Which of the crystals with the Heusler structure has the minimum optical phonon frequency we want

Among 8 crystals with the Heusler structure, which one has a minimum optical phonon frequency of 143.5 cm⁻¹, within 2.0 cm⁻¹? We calculate the minimum optical phonon frequency one candidate at a time with PET-OMat-S in UPET 0.3.1.

Earlier calculations provide the mean nearest-neighbour distance for all of the candidates, collected in this table:

| candidate | mean nearest-neighbour distance (Å) |
|---|---|
| AlGaNi2 | 2.5080 |
| V2FeSi | 2.5303 |
| Co2NiSi | 2.4027 |
| Mn2ReSi | 2.4922 |
| Sc2ZnGa | 2.9010 |
| FeCo2Sn | 2.5929 |
| TaAlRu2 | 2.6777 |
| Li2CdPd | 2.7152 |

For crystals with the Heusler structure, earlier results show that the mean nearest-neighbour distance and the minimum optical phonon frequency mostly move in opposite directions, with a larger mean nearest-neighbour distance going along with a lower minimum optical phonon frequency, and that guides the search.

1. Our first pick is FeCo2Sn. It comes out at 173.4 cm⁻¹.
2. The result is too high, so a crystal with a larger mean nearest-neighbour distance comes next: Li2CdPd, with a mean nearest-neighbour distance of 2.7152 Å. It gives 86.2 cm⁻¹.
3. The linear estimate from the last two results is a mean nearest-neighbour distance of about 2.6348 Å. Of those left, TaAlRu2 is nearest, with 2.6777 Å, and it comes out at 168.5 cm⁻¹.

So here is where the search ends up. Going by the results so far and the rule we used to steer it, the crystal we want should have its mean nearest-neighbour distance somewhere between 2.6777 Å and 2.7152 Å, but none of the untried candidates falls in that window. After three runs, the closest we got was the value of TaAlRu2, at 168.5 cm⁻¹.